Task: among 12 crystals that contain scandium, locate one whose mean nearest-neighbour distance lies within 0.03 Å of 2.42 Å. Each candidate gets its own LDA calculation in SIESTA 5.4.2. For guidance we list the known mean atomic mass of each candidate:

<table>
<tr><th>candidate</th><th>structure</th><th>mean atomic mass (u)</th></tr>
<tr><td>ScAlSb2O6</td><td>Pmm2</td><td>41</td></tr>
<tr><td>ScBiTeSe2</td><td>R3m</td><td>108</td></tr>
<tr><td>Y3Sc3AlN7</td><td>R3m</td><td>38</td></tr>
<tr><td>ScN</td><td>zinc blende</td><td>29</td></tr>
<tr><td>LiSc2Ir</td><td>Heusler</td><td>72</td></tr>
<tr><td>ScNiP</td><td>half-Heusler</td><td>45</td></tr>
<tr><td>YSc2AlN4</td><td>P1</td><td>33</td></tr>
<tr><td>Sc2Sb2Te3</td><td>R-3m</td><td>102</td></tr>
<tr><td>Sc3AlN4</td><td>C2/m</td><td>27</td></tr>
<tr><td>ScCo6Ge6</td><td>P6/mmm</td><td>64</td></tr>
<tr><td>YSc2InN4</td><td>P4/mmm</td><td>44</td></tr>
<tr><td>ScAgO3</td><td>P6_3cm</td><td>40</td></tr>
</table>

The choice follows a trend from earlier results: in crystals that contain scandium, the mean atomic mass and mean nearest-neighbour distance mostly rise together, so a higher mean atomic mass points to a larger mean nearest-neighbour distance.

We begin the search at Sc2Sb2Te3, which yields 2.92 Å. Above target, so a lower mean atomic mass is next: ScCo6Ge6 (64 u) gives 2.42 Å. The result meets the target of 2.42 Å, so this crystal is the answer.